## Value of the pressure for a chosen density in In5As2P3 (R3m)

The task is to find the pressure at which In5As2P3 (R3m) has a density of 4.96 g/cm³, within 0.02 g/cm³, using PW91 in SIESTA. Calculations are available only at the following settings: 0, 1.5, 3 and 6 GPa.

A first run is made at 0 GPa. It gives 4.82 g/cm³.

It is known that pressure raises the density. As the value is too low, the search moves to 3 GPa and obtains 5.06 g/cm³.

Drawing a straight line through the last two results puts the target near 1.8 GPa. At 1.5 GPa, the nearest setting, the value is 4.95 g/cm³.

At 1.5 GPa, the result of 4.95 g/cm³ meets the target. In all, three runs were made.